## Search over strain along [100] under uniaxial stress for a chosen transverse strain in Nb6W (Fmmm)

Search over the strain along [100] under uniaxial stress for Nb6W (Fmmm), target transverse strain -0.438 %, tolerance 0.080 %. Method PBEsol, program VASP 6.6.1. Runs can be set up at -2.4, -1.2, +1.2 and +2.4 %. Intermediate settings are not possible.

Initial setting -1.2 %. Result: 0.438 %.

The value is too high. A crystal that is stretched in one direction usually shrinks across it, so the search moves to +1.2 %, which gives -0.387 %.

The target was -0.438 %, and this result is within tolerance. Done.